The pressure at which the density of PbAs2S4 (Pnma) reaches 5.5 g/cm³, within 0.1 g/cm³, was determined by calculations with PBE in GPAW. The settings at which runs are possible are limited to 0, 2, 4 and 8 GPa.

First, a run at 0 GPa was made, giving 4.9 g/cm³. The run so far gave a value that is too low, and pressure raises the density. This points towards 2 GPa, which was run next and gave 5.3 g/cm³. The direction was right but the step too short, so the search went on to 8 GPa, which gave 5.9 g/cm³. A linear estimate from the last two runs puts the target at about 4.0 GPa, so the nearest setting available, 4 GPa, was used next. It gave 5.5 g/cm³. This lies within the tolerance, and the search was stopped after four runs.